To find a density of 2.1 g/cm³ within 0.1 g/cm³ among 16 crystals that contain sulfur, we calculated the candidates one at a time with r2SCAN in VASP 6.6.1. The mean atomic mass is already known for every candidate and is listed below.

| candidate | mean atomic mass (u) |
|---|---|
| Mg3Ag2P2S (P4/mmm) | 48 |
| WS3 (P6/mmm) | 70 |
| CaPdS2O (Cmcm) | 45 |
| Ag5PS4 (Cmc2_1) | 70 |
| LiZr2S4 (C2/m) | 45 |
| ScMnS2 (P4/mmm) | 41 |
| Zn4Te2SeS (Cm) | 78 |
| Ba2ZrHfS6 (P2_1/c) | 74 |
| Ga2HgS4 (Aem2) | 67 |
| Zn4CdSe2S3 (R3m) | 63 |
| Ta3Nb3C2S4 (P-3m1) | 81 |
| Na4Mg2SeS3 (Amm2) | 32 |
| K2HgSnTe2S2 (Fmm2) | 90 |
| InCuSeS (Cc) | 72 |
| K2AgSbS4 (Fddd) | 55 |
| Ba2SeS (P4/mmm) | 96 |

Since earlier results for crystals that contain sulfur show a higher mean atomic mass mostly going with a higher density, the search follows that pattern when choosing candidates.

The first candidate is Ba2ZrHfS6, with a density of 4.9 g/cm³.

Since that is too high, we pick ScMnS2, whose mean atomic mass is lower at 41 u. Its result is 3.9 g/cm³.

The result is above the target, so the next candidate should have a lower mean atomic mass. Na4Mg2SeS3, with 32 u, comes out at 2.1 g/cm³.

So this is the crystal we were looking for.